The question is at which pressure the volume per atom of Mo (bcc) reaches 14.759 Å³. A tolerance of 0.040 Å³ is allowed. Calculations with AM05 in VASP 6.6.1 answer it. The search is limited to the settings 0, 5, 10 and 15 GPa.

The search begins at 0 GPa. This gives 15.229 Å³.

The value so far is too high. We know that pressure lowers the volume per atom. The next setting is therefore 10 GPa. It gives 14.740 Å³.

That lies within the tolerance. The search took two runs.